**TaS2 (R3m): setting the volume per atom through the choice of pressure**

Which pressure brings the volume per atom of TaS2 (R3m) to 15.9 Å³, within 0.2 Å³? Calculations with PBE+D3(BJ) in the unnamed code can answer this. It should be said that the calculations are restricted to -2, 0, 1.8, 9, 18 and 60 GPa.

At 0 GPa, the calculation gives 18.7 Å³. At this point the result is too high. It is known that pressure lowers the volume per atom, so the search moves to 1.8 GPa. This gives 18.1 Å³. A straight line through the last two runs reaches the target at about 8.4 GPa. The nearest available setting is 9 GPa, which gave 16.6 Å³. Still short of the target, though moving the right way. A run further along, at 18 GPa, gave 15.5 Å³. The search ends without a suitable setting. The target of 15.9 Å³ lies between the results for 9 GPa and 18 GPa, which are neighbouring settings, but neither result falls within the tolerance. The closer of the two is 18 GPa, with 15.5 Å³. A linear interpolation between the two results reaches the target at roughly 14.7 GPa.